Among 11 crystals of the CdI2 type, one with a maximum zone-centre phonon frequency without LO shift of 484.8 cm⁻¹ is sought, within 20.0 cm⁻¹. The candidates are calculated one by one with rev-vdW-DF2 in VASP 6.6.1. Each candidate has a known volume per atom from previous calculations. The table shows these values.

| candidate | volume per atom (Å³) |
|---|---|
| MnCl2 | 22.329 |
| MgI2 | 34.172 |
| SnTe2 | 31.302 |
| BaSn2 | 35.343 |
| PbI2 | 42.380 |
| SiO2 | 9.540 |
| NiI2 | 28.823 |
| SnO2 | 13.612 |
| CdI2 | 35.962 |
| GeO2 | 11.202 |
| NiCl2 | 19.382 |

Earlier results for crystals of the CdI2 type show a trend. Those with a larger volume per atom mostly have a lower maximum zone-centre phonon frequency without LO shift. This trend guides the choice of candidates.

For SnTe2, the first candidate, the maximum zone-centre phonon frequency without LO shift is 138.7 cm⁻¹. The value is too low. The next crystal, SnO2, has a smaller volume per atom of 13.612 Å³. The result is 484.0 cm⁻¹. This crystal is the one that was searched for.